We searched 10 point defects in crystals that contain zirconium for a crystal whose defect formation energy equals 2.5 eV to within 0.2 eV, calculating one candidate at a time with PBE in VASP 6.6.1. Previously calculated values of the maximum shift of a host atom for the candidates are summarised below.

<table>
<tr><th>candidate</th><th>crystal structure</th><th>defect</th><th>max. shift of a host atom (Å)</th></tr>
<tr><td>ZrHfW4</td><td>F-43m</td><td>W-on-Hf antisite, cell of 24 atoms</td><td>0.015</td></tr>
<tr><td>ZrPtSi</td><td>Pnma</td><td>Si vacancy, cell of 23 atoms</td><td>0.135</td></tr>
<tr><td>BaZrO3</td><td>P4/mmm</td><td>O vacancy (site 2 of 2), +1.5% biaxial strain in the (001) plane, cell of 29 atoms</td><td>0.119</td></tr>
<tr><td>Zr3Hf3CN5</td><td>Cm</td><td>Hf vacancy (site 1 of 3), cell of 35 atoms</td><td>0.143</td></tr>
<tr><td>ZrW2</td><td>I4_1/amd</td><td>W-on-Zr antisite, −2.4% biaxial strain in the (001) plane, cell of 24 atoms</td><td>0.025</td></tr>
<tr><td>ZrHf4N5</td><td>R-3m</td><td>N vacancy (site 3 of 3), cell of 29 atoms</td><td>0.054</td></tr>
<tr><td>Zr2HfTiO8</td><td>P-42m</td><td>Hf-on-Zr antisite, cell of 24 atoms</td><td>0.019</td></tr>
<tr><td>ZrWS2</td><td>Pmm2</td><td>S vacancy (next to 4 W and 2 Zr), cell of 31 atoms</td><td>0.087</td></tr>
<tr><td>ZrHfCrN3</td><td>P3m1</td><td>H interstitial, cell of 25 atoms</td><td>0.122</td></tr>
<tr><td>Zr2CN</td><td>P-3m1</td><td>Zr vacancy (next to 3 C and 3 N), cell of 35 atoms</td><td>0.168</td></tr>
</table>

Earlier results for point defects in crystals that contain zirconium had shown a tendency for those with a larger maximum shift of a host atom to have a higher defect formation energy as well, and the search made use of this.

The search began with the Hf-on-Zr antisite in Zr2HfTiO8, which gave -0.3 eV.

The value was below the target. A crystal with a larger maximum shift of a host atom, the S vacancy in ZrWS2 at 0.087 Å, was calculated next and yielded 1.9 eV.

From the last two results, a straight line indicated a maximum shift of a host atom of about 0.106 Å. Of the crystals not yet calculated, the O vacancy in BaZrO3 (0.119 Å) was closest and gave 6.5 eV.

No further candidate was calculated. Taken together, the results and the search rule indicated maximum shift of a host atom between 0.087 Å and 0.119 Å for the wanted crystal, yet no untried candidate had a value there. Of all the results, that of the S vacancy in ZrWS2 came closest, with 1.9 eV.